### Screening crystals of three elements for a specified minimum direct gap

This entry documents a search among 13 crystals of three elements for a minimum direct gap of 1.55 eV (tolerance 0.06 eV), evaluating candidates individually with PBE in GPAW. Prior to these calculations, all structures had been relaxed using rVV10.

The candidates and their known mean atomic mass are as follows.

| candidate | structure | mean atomic mass (u) |
|---|---|---|
| LuSBr | Pmmn | 95.6 |
| GeSnSe2 | Pmc2_1 | 87.3 |
| ZnPbS2 | P6_3mc | 84.2 |
| GaSBr | Pmmn | 60.6 |
| Ge2Sb2Te5 | P-3m1 | 114.1 |
| GeSiC2 | P-6m2 | 31.2 |
| BeSnS2 | P-6m2 | 48.0 |
| GeSb4Te7 | P-3m1 | 121.1 |
| WTeSe | P6_3mc | 130.1 |
| WMoO6 | Pmn2_1 | 47.0 |
| W2Te3Se | P3m1 | 138.2 |
| W3MoSe8 | P-6m2 | 106.6 |
| ZnPbTe2 | P6_3mc | 131.9 |

For crystals of three elements, earlier results indicate that mean atomic mass and minimum direct gap mostly move in opposite directions. Candidates with a higher mean atomic mass are therefore expected to have a smaller minimum direct gap. The first calculation, for W2Te3Se, yields 0.53 eV. This result is too low. A crystal with a lower mean atomic mass is therefore next. This is ZnPbS2, with a mean atomic mass of 84.2 u. It gives 1.56 eV. With this result the target of 1.55 eV is met within the tolerance, and this crystal is therefore the answer.